Adjusting biaxial strain in the (111) plane to reach a target maximum zone-centre phonon frequency without LO shift for Cu3Pt (Cu3Au type)

I want the biaxial strain in the (111) plane that brings the maximum zone-centre phonon frequency without LO shift of Cu3Pt (Cu3Au type) to 231 cm⁻¹, within 1 cm⁻¹, and I find it through SevenNet-l3i5 calculations in SevenNet. Only the following settings can be used for a run: -0.75, 0, +0.75 and +1.5 %.

The run at 0 % comes first and gives 225 cm⁻¹. Too low so far. I need a second point to see the direction, and the run at +0.75 % gives 220 cm⁻¹. A straight line through the last two runs reaches the target at about -0.90 %. The nearest available setting is -0.75 %, which gives 231 cm⁻¹. That is within the tolerance, so the search stops here.